Which pressure gives SiGe (P3m1) a density of 4.12 g/cm³, within 0.01 g/cm³? We answer this with Tersoff calculations in LAMMPS 22 Jul 2025. We treat the settings as a discrete list: 0, 1.5, 3, 4.5 and 6 GPa. A run at any value outside this list is not possible.

Our first setting is 0 GPa. It gives 3.93 g/cm³. So far the result is too low. We know that pressure raises the density. This points us to 1.5 GPa, and the run there gives 4.00 g/cm³. A linear estimate from the last two runs points to about 4.1 GPa. We run at 4.5 GPa, the closest setting we have, and get 4.12 g/cm³. We stop here: 4.5 GPa gives 4.12 g/cm³, close enough to 4.12 g/cm³, and the search takes three runs.

For reference, the table sets out all the runs so far, from first to last.

```
pressure (GPa)  density (g/cm³)
0                          3.93
1.5                        4.00
4.5                        4.12
```